The aim was to find the thickness of a hydrogen-capped film with (001) faces at which the ionisation energy of Si (diamond) reached 4.829 eV, within 0.040 eV. This was determined by calculations with PBEsol in Quantum ESPRESSO 7.5. Only the settings 4.1, 8.2, 12.2 and 16.3 Å were open to calculation.

The first run, at 4.1 Å, gave 5.581 eV.

At the outermost setting, the first run had returned a value above the target. The search continued on the one remaining side with 8.2 Å, which gave 5.136 eV.

The change was in the right direction but too small. A run further along, at 16.3 Å, gave 4.840 eV.

The target of 4.829 eV was thereby met within the tolerance, and the search ended after three runs.